**Identification of a crystal with a target formation energy among crystals that contain aluminium**

The aim was to find which of 9 crystals that contain aluminium has a formation energy of −0.2946 eV/atom to within 0.0300 eV/atom. Candidates were calculated one after another with ABINIT at the PBEsol level. For each candidate, the mean atomic mass is already known and is given in the table below.

```
candidate	mean atomic mass (u)
Al2Ga2As3N (Amm2)	54.0
Al2InN3 (Immm)	35.1
Ta2Al3 (I4/mmm)	88.6
YAl2Ga2InN6 (P1)	40.1
AlBN2 (P-4m2)	16.5
Ti3AlSi (Pm-3m)	39.7
GaAlAs2 (Cm)	61.6
ZrAlWC (P6_3mc)	78.5
AlInCu2S4 (I-4)	49.6
```

Among crystals that contain aluminium, a higher mean atomic mass has been found in earlier results to go mostly with a higher formation energy, and the selection was guided accordingly. A value of −0.7202 eV/atom was obtained for the first candidate, Al2InN3. This result is too low, so a crystal with a higher mean atomic mass was chosen next: Al2Ga2As3N, whose mean atomic mass is 54.0 u. It gave −0.2822 eV/atom. A value of −0.2822 eV/atom was found for Al2Ga2As3N, which meets the target. The search thus required two runs.